Which of 10 crystals of space group P6_3mc had an effective electron mass of 0.316 mₑ, within 0.009 mₑ? The effective electron mass was calculated for one candidate at a time with r2SCAN+rVV10 in VASP. The minimum direct gap of the candidates had been calculated before, and the values appear in the table below.

<table>
<tr><th>candidate</th><th>minimum direct gap (eV)</th></tr>
<tr><td>WSeS</td><td>1.76</td></tr>
<tr><td>PtS2</td><td>1.26</td></tr>
<tr><td>SrSnO3</td><td>3.01</td></tr>
<tr><td>ZrS2</td><td>1.83</td></tr>
<tr><td>HfSiC2</td><td>1.35</td></tr>
<tr><td>TaBC2</td><td>0.56</td></tr>
<tr><td>NbGaC2</td><td>0.76</td></tr>
<tr><td>TaGaC2</td><td>1.49</td></tr>
<tr><td>MoTeSe</td><td>1.30</td></tr>
<tr><td>TaBiC2</td><td>1.63</td></tr>
</table>

The choice of candidates drew on a pattern seen earlier in crystals of space group P6_3mc: where the minimum direct gap was larger, the effective electron mass was mostly larger as well.

MoTeSe was calculated first. Its effective electron mass came to 0.553 mₑ. Too high, and the search moved to a smaller minimum direct gap, choosing NbGaC2 (0.76 eV), which gave 0.320 mₑ. This was the crystal in question, since its value lay within the tolerance of the target.